For 8 crystals that contain lithium, the question is which one has a maximum zone-centre phonon frequency without LO shift of 302.19 cm⁻¹, give or take 6.00 cm⁻¹. The maximum zone-centre phonon frequency without LO shift of each candidate is calculated in turn with LDA in GPAW.

From earlier calculations, the candidates have the following values of the volume per atom.

| candidate | volume per atom (Å³) |
|---|---|
| LiAl2Rh (Heusler) | 13.116 |
| SrLiAs (P-6m2) | 22.692 |
| LiZnSb (half-Heusler) | 19.959 |
| LiZnP (half-Heusler) | 14.690 |
| LiZnN (half-Heusler) | 9.181 |
| LiAlSn (half-Heusler) | 20.998 |
| LiZnAs (half-Heusler) | 16.313 |
| LiAl2Pd (Heusler) | 13.486 |

Among crystals that contain lithium, a larger volume per atom has mostly gone with a lower maximum zone-centre phonon frequency without LO shift in earlier results, and the search uses this as a guide.

1. For LiZnN, the first candidate, the result is 506.03 cm⁻¹.
2. The result exceeds the target. Moving to a larger volume per atom, the next candidate is LiAlSn (20.998 Å³), which gives 287.36 cm⁻¹.
3. The last two results, joined by a straight line, point to a volume per atom near 20.197 Å³. Next is LiZnSb, whose volume per atom of 19.959 Å³ is the closest remaining. The result is 302.68 cm⁻¹.

That makes it the crystal sought, and the search stops after three runs.